Target: a mean nearest-neighbour distance of 2.4927 Å (within 0.0010 Å) for Mg8TeSe3S4 (P3m1). The biaxial strain in the (0001) plane is varied and each setting is calculated with PET-OMat-S+D3(BJ) in UPET 0.3.1. The answer is limited to the computed settings, which are 0, +0.75, +1.5 and +2.25 %.

The search begins at 0 % with a result of 2.4897 Å. So far the value is too low. It is known that stretching a crystal usually moves its atoms apart. Accordingly +1.5 % is tried next and yields 2.4995 Å. The last two results, joined by a straight line, point to about +0.46 %. At +0.75 %, the nearest setting, the result is 2.4947 Å. The search ends without a setting that satisfies the tolerance. The results for the neighbours 0 % and +0.75 % lie on either side of 2.4927 Å. The better of the two is +0.75 %, at 2.4947 Å. Linear interpolation between them suggests a setting of about +0.45 %.

The table below gives every run in the order it was made.

```
strain (%)  mean nearest-neighbour distance (Å)
0                                        2.4897
1.5                                      2.4995
0.75                                     2.4947
```